### Finding the strain along [111] under uniaxial stress at which BP (zinc blende) reaches a target mean nearest-neighbour distance

Goal: find the strain along [111] under uniaxial stress that gives BP (zinc blende) a mean nearest-neighbour distance of 1.93 Å, to within 0.01 Å. Method: PET-OMat-S in UPET. The available settings are -4.5, -3, -1.5 and 0 %. No other values can be run.

First run: -4.5 %. Result: 1.91 Å.

So far the value is too low. Physics helps here: stretching a crystal usually moves its atoms apart. The next run therefore uses -3 % and gives 1.93 Å. The tolerance is met, and no further run is needed.